Calculations with rev-vdW-DF2, carried out in VASP 6.6.1, are used to find the strain along [11-20] under uniaxial stress that brings the transverse strain of W3MoTe8 (P-6m2) to 0.31 %, within 0.05 %. Of all possible settings, only -2.4, -1.2, +1.2 and +2.4 % are covered by calculations.

The first run, at -1.2 %, gives 0.22 %. So far the result is too low, and a crystal that is stretched in one direction usually shrinks across it. The search therefore moves to -2.4 %, which gives 0.45 %. The search ends without a match. The target of 0.31 % falls between the results for -2.4 % and -1.2 %, two neighbouring settings, and neither is within the tolerance. -1.2 % is closer, with 0.22 %, and a straight line between the results meets the target at about -1.7 %.